This part of the report searches for the strain along [100] under uniaxial stress that gives ZrHfCo4Si4 (C2/m) a volume per atom of 13.502 Å³, within 0.010 Å³, based on calculations with PBE in CP2K 2026.2. Only the settings 0, +1, +2 and +3 % were available for the runs.

I started with a run at +3 %, which gives 13.635 Å³.

Physics gives a clear hint here: stretching a crystal usually gives it more volume. With the value too high, the next setting to try was +1 %, and it produced 13.504 Å³.

As this falls within the allowed deviation from 13.502 Å³, the search stopped here, having taken two runs in total.